Finding a target density in crystals that contain chromium

Which of 12 crystals that contain chromium has a density of 7.3 g/cm³, within 0.2 g/cm³? We calculate the density one candidate at a time with LDA in GPAW 26.7.0.

Each candidate's mean atomic mass is given here:

| candidate | structure | mean atomic mass (u) |
|---|---|---|
| NbCrC | P2/m | 52.3 |
| CrN | P6_3/mmc | 33.0 |
| CrCo2Ge | Heusler | 60.6 |
| TaCrC2 | R-3m | 64.2 |
| Ti2Cr2SiC3 | P3m1 | 33.0 |
| CrB3 | R-3m | 21.1 |
| CrWP2I2 | P-6m2 | 91.9 |
| HfCrN2 | P-6m2 | 64.6 |
| TaNbCrC3 | P3m1 | 60.3 |
| TaNbCrC3 | I4mm | 60.3 |
| Zr2Cr2SiC3 | P3m1 | 43.8 |
| MnCrGa2 | Heusler | 61.6 |

We use a trend from earlier results for crystals that contain chromium: where the mean atomic mass is higher, the density is mostly higher.

1. The search begins with TaNbCrC3 (P3m1). The result is 10.1 g/cm³.
2. This is too high, so we pick a crystal with a lower mean atomic mass: CrN, at 33.0 u. It gives 7.2 g/cm³.

That matches 7.3 g/cm³. The search ends after two runs.